At which biaxial strain in the (0001) plane does the mean nearest-neighbour distance of PtIrO4 (P-3m1) reach 2.017 Å, within 0.001 Å? This is answered here by calculations with r2SCAN+rVV10 in VASP. For reference, the available settings are -1.6, -0.8, 0, +0.8 and +1.6 %, and no others.

We begin at -0.8 %, which gives 2.022 Å. So far the result is too high, and stretching a crystal usually moves its atoms apart. The search therefore continues with -1.6 %, and the value becomes 2.017 Å. That is close enough to the target of 2.017 Å, and the search stops here.